Finding a crystal with a chosen maximum zone-centre phonon frequency without LO shift among crystals of space group Fm-3m

Which of 12 crystals of space group Fm-3m has a maximum zone-centre phonon frequency without LO shift of 1914.86 cm⁻¹, within 20.00 cm⁻¹? We calculate the maximum zone-centre phonon frequency without LO shift one candidate at a time with PBE in VASP.

Earlier calculations provide the volume per atom for every candidate, as summarised below.

| candidate | volume per atom (Å³) |
|---|---|
| Sr6BiSbN2 | 28.71 |
| KLaTi2O6 | 12.18 |
| Ba2TaAlO6 | 13.07 |
| Cs2NaInF6 | 18.63 |
| InPb2BiO6 | 15.14 |
| SrTi2SnO6 | 12.27 |
| Sr2TiPbO6 | 13.86 |
| Mg2FeH6 | 7.26 |
| Cs2NaLaF6 | 20.86 |
| Cs2LiLaI6 | 46.79 |
| Ca2TiPbO6 | 13.40 |
| Ba2TiPbO6 | 14.65 |

Previous results for crystals of space group Fm-3m suggest that their maximum zone-centre phonon frequency without LO shift mostly falls as the volume per atom rises, being lower where the volume per atom is larger. This relation guided which candidates were tried.

The first calculation, for SrTi2SnO6, yields 791.99 cm⁻¹. Since the result lies below the target, we turn to a crystal with a smaller volume per atom, namely Mg2FeH6 (7.26 Å³), which yields 1910.30 cm⁻¹. Its value matches the target of 1914.86 cm⁻¹ within the tolerance, so this crystal is the one the search was looking for.